Goal: the biaxial strain in the (001) plane where Zr2HfTiN4 (Imm2)'s volume per atom comes to 11.70 Å³, within 0.02 Å³. Calculations are done with PBE in VASP. The available settings are -0.75, 0, +0.75 and +1.5 %, and no others.

At +0.75 %, the first run gives 11.56 Å³.

So far the value is too low. Since stretching a crystal usually gives it more volume, we move to +1.5 %. The result is 11.69 Å³.

The value lies within the tolerance, so we stop.